## Finding the pressure that gives ZnCdTe2 (P3m1) the minimum direct gap we want

The question here is simple: which pressure gives ZnCdTe2 (P3m1) a minimum direct gap of 0.88 eV, to within 0.02 eV? We answer it step by step with PBEsol calculations in VASP. Each calculation has to use one of the settings listed here: 0, 1.5, 3 and 6 GPa.

At 6 GPa, the first run comes out at 1.02 eV. Our first run sat at one end of the range of settings, and the value it gave was too high. The only way forward is towards the other end, so we try 3 GPa next and obtain 0.88 eV. That falls within the tolerance, and the search is complete.